I looked for the biaxial strain in the (100) plane at which Ba2SnPbO6 (P4/mmm) has a mean nearest-neighbour distance of 2.237 Å, allowing 0.002 Å either way, using PET-MAD-S 1.6 in UPET 0.3.1. Please keep in mind that the runs are restricted to -3, -2, -1 and 0 %.

The starting point was 0 %, where the result was 2.251 Å. With the result too high, I relied on the fact that stretching a crystal usually moves its atoms apart. That points towards -2 %, which gave 2.223 Å. The last two runs, joined by a straight line, suggest about -1.0 %. At -1 %, the nearest setting available, the result was 2.237 Å. As this is within the tolerance, no further runs were needed. The search took three runs in total.